# Finding the pressure that gives AlCu (CsCl type) a chosen density

Using SIESTA 5.4.2 with AM05, we search for the pressure at which AlCu (CsCl type) reaches a density of 6.013 g/cm³, within 0.010 g/cm³. Calculations are available only at the following settings: 0, 2, 4, 6 and 8 GPa.

We start at 0 GPa and obtain 5.818 g/cm³. The value so far is too low. Since pressure raises the density, the next setting should lie on the side this indicates, so we try 4 GPa. It gives 5.978 g/cm³. Since the last step helped but did not go far enough, the next run is at 8 GPa. It gives 6.125 g/cm³. Since the target falls between the values at 4 GPa and 8 GPa, we try 6 GPa, which lies between them, and obtain 6.051 g/cm³. The target of 6.013 g/cm³ lies between the results for 4 GPa and 6 GPa, which are neighbouring settings, but neither result is within the tolerance. The closer of the two is 4 GPa, at 5.978 g/cm³. A straight line between the two results reaches the target at about 5.0 GPa.

All the runs discussed so far appear in the table below, listed in the order they were done.

| pressure (GPa) | density (g/cm³) |
|---|---|
| 0 | 5.818 |
| 4 | 5.978 |
| 8 | 6.125 |
| 6 | 6.051 |